### Dependence of the in-plane stress of Al10WMo (P312) on biaxial strain in the (0001) plane

At which biaxial strain in the (0001) plane does the in-plane stress of Al10WMo (P312) equal -2.76 GPa, within 0.60 GPa? MACE-MPA-0 calculations in MACE are used to answer this. Runs are available at -2, -1, +1 and +2 % and at no intermediate or further settings.

The first calculation is done at -2 % and gives -6.28 GPa.

It is known that more stretching needs more tensile stress. With the current value too low, this points to -1 % as the next setting. The run gave -2.93 GPa. This meets the target within the tolerance. The search stops here, with two runs made in total.